# Search among crystals that contain zirconium for a given formation energy

Which of the 10 crystals that contain zirconium has a formation energy of -0.877 eV/atom, within 0.080 eV/atom, is found by calculating candidates in turn with PBE in VASP.

For each candidate, the mean nearest-neighbour distance is already available from previous calculations:

```
candidate           mean nearest-neighbour distance (Å)
ZrTa2C3 (C2/c)                                   2.2487
Sr2ZrHfO6 (C2/m)                                 2.1790
ZrNbGeO6 (P3m1)                                  2.0375
ZrTa2W3C6 (Cm)                                   2.1698
ZrTi2Zn2Sn2 (Fmmm)                               2.7561
ZrHf3Si4 (Pmm2)                                  2.7173
Zr2Nb2Si3Ge (Pm)                                 2.5795
Zr2HfW3N6 (P3)                                   2.1050
Lu3ZrS4 (Pm-3m)                                  2.6762
ScZr2Al (Heusler)                                3.0137
```

Within crystals that contain zirconium, earlier results show that candidates with a larger mean nearest-neighbour distance mostly have a higher formation energy. The next candidate is chosen accordingly.

The search begins with ZrTa2W3C6, which gives -0.291 eV/atom. Too high, so a smaller mean nearest-neighbour distance is chosen: ZrNbGeO6, at 2.0375 Å. Result: -2.310 eV/atom. From the last two results, a straight line places the target near a mean nearest-neighbour distance of 2.1314 Å. Nearest among those left: Zr2HfW3N6 (2.1050 Å). Result: -1.008 eV/atom. After three runs, the search stops here. The rule and the results so far place the mean nearest-neighbour distance of the wanted crystal between 2.1050 Å and 2.1698 Å. No untried candidate has a mean nearest-neighbour distance in that range. The closest value came from Zr2HfW3N6, with -1.008 eV/atom.